Goal: find the pressure at which CdGeAs4P2 (P-6m2) has a lattice parameter a of 3.4587 Å, give or take 0.0070 Å. Method: PBEsol in VASP. The runs are limited to the following settings: 0, 3, 6 and 12 GPa.

First run at 3 GPa: 3.5589 Å. The value so far is too high. Since pressure usually shortens the lattice parameters, the next run goes to 12 GPa, which gives 3.4616 Å. This one is inside the tolerance, and the search ends with two runs.